Calculations with PBE+D3(BJ) in Quantum ESPRESSO are carried out on 11 crystals that contain silicon, one at a time, to find one with a band gap of 5.058 eV, within 0.200 eV. The mean nearest-neighbour distance of each candidate is known from earlier calculations and is listed below.

```
candidate	mean nearest-neighbour distance (Å)
LiSi2N3 (Cmc2_1)	1.767
Al6SiGe (P-6m2)	2.789
MgIn2SiO6 (P-6m2)	1.911
SiO2 (P3_221)	1.621
CdSiN2 (P-6m2)	1.951
SiO2 (I-4m2)	1.623
MgSiN2 (P-6m2)	1.858
SiS2 (Pa-3)	2.325
Si3GeO8 (Cmmm)	1.785
Si5C3 (R3m)	1.880
SiS2 (I-42d)	2.142
```

The selection of candidates is guided by earlier results for crystals that contain silicon, in which a larger mean nearest-neighbour distance mostly goes with a smaller band gap.

The first candidate is Si3GeO8, whose band gap comes out as 3.803 eV.

This is too low, so a crystal with a smaller mean nearest-neighbour distance is chosen next: SiO2 (P3_221), with a mean nearest-neighbour distance of 1.621 Å. It gives 5.899 eV.

A straight line through the last two results places the target at a mean nearest-neighbour distance of about 1.687 Å. Of the remaining candidates, SiO2 (I-4m2) comes closest, at 1.623 Å, and gives 5.708 eV.

The target has been exceeded, which calls for a larger mean nearest-neighbour distance. The next candidate is LiSi2N3, with 1.767 Å, and the result is 5.178 eV.

This crystal is therefore the one sought, and the search ends after four runs.